Finding a crystal with a wanted effective hole mass among crystals of three elements

Among 12 crystals of three elements, I looked for one with an effective hole mass of 1.295 mₑ, within 0.050 mₑ, calculating the effective hole mass with PW91 in Quantum ESPRESSO for one candidate at a time. For the structures themselves, I relied on an earlier relaxation with PBEsol.

Earlier calculations provide the minimum direct gap for all of the candidates, which I list here.

\begin{tabular}{lr}
\hline
candidate & minimum direct gap (eV) \\
\hline
TiGeO4 (Cmmm) & 1.311 \\
AlBiO3 (R3c) & 3.038 \\
Cd3SeS2 (Cm) & 0.870 \\
Li2CuI3 (P-3m1) & 1.871 \\
La2SO2 (P-3m1) & 3.297 \\
ScBN2 (P3m1) & 2.012 \\
Zn7Se3S4 (R3m) & 1.410 \\
SiGeO4 (Cmmm) & 3.089 \\
PbZrO3 (P4mm) & 2.693 \\
GeSnO4 (Cmmm) & 0.945 \\
LiAgH2 (R-3m) & 0.872 \\
Al2AsP (Cm) & 1.740 \\
\hline
\end{tabular}

In earlier results for crystals of three elements, the minimum direct gaps and effective hole masses mostly rise together, a larger minimum direct gap going with a larger effective hole mass. I used this when choosing among the candidates.

For La2SO2, the first candidate, the result was 1.593 mₑ.

That is too high, so I took a crystal with a smaller minimum direct gap next: PbZrO3, with a minimum direct gap of 2.693 eV. It gave 0.584 mₑ.

Joining the last two results by a straight line suggests a minimum direct gap of about 3.119 eV. I took SiGeO4 (3.089 eV), the nearest of those left, and obtained 1.302 mₑ.

That result identifies the crystal I was looking for, and no further candidates were examined.